Which of the films with (010) faces meets the electron affinity target

This search goes through 12 films with (010) faces, one at a time, until one shows an electron affinity of 3.800 eV within 0.100 eV. Method: PBE+D3(BJ) in SIESTA. Before these runs, all structures were relaxed using PBEsol.

Earlier calculations give the band gap of every candidate:

```
candidate	crystal structure	film	band gap (eV)
GaIn4AsP4(010)	Cm	6.2 Å	0.58
AlIn2P3(010)	Imm2	12.2 Å	1.31
MgZn2CdO4(010)	Cm	6.6 Å	1.60
LiAuTe4(010)	P2/c	4.4 Å	0.86
ZnCdHg4Se6(010)	Cm	6.4 Å	1.34
Si2GeN4(010)	P2_1/m	4.4 Å	0.64
La2S2O(010)	Pnma	8.1 Å	2.21
AlGa2As3(010)	Cm	18.1 Å	0.96
CsPbBr3(010)	Pnma	4.5 Å	3.91
SiGeSnN4(010)	P2_1/m	7.8 Å	0.27
Si3GeO8(010)	Immm	9.0 Å	2.95
Al4AsP3(010)	Cm	5.9 Å	0.30
```

For films with (010) faces, earlier calculations found a smaller electron affinity mostly where the band gap is larger. The next candidate is picked on that basis. A first calculation for AlGa2As3(010) gives 3.953 eV. Since the value is too high, AlIn2P3(010) is tried next for its larger band gap of 1.31 eV. It gives 3.799 eV. The search ends here, with this crystal as the answer.